The biaxial strain in the (0001) plane is sought at which the Fermi velocity of VN (NiAs type) comes to 2.88 ×10⁵ m/s, within 0.01 ×10⁵ m/s. The Fermi velocity is calculated with PBEsol in VASP. Given: calculations can be carried out at -1, -0.5, 0, +0.5 and +1 % and at no intermediate or further setting.

Starting at -0.5 %: 2.81 ×10⁵ m/s. The value is too low. One run does not give the direction, so a second run follows at 0 %: 2.83 ×10⁵ m/s. The last two runs, joined by a straight line, put the target near +1.25 %. Run at +1 %, the closest available: 2.89 ×10⁵ m/s. The target is 2.88 ×10⁵ m/s, and this result is within the tolerance. Total: three runs.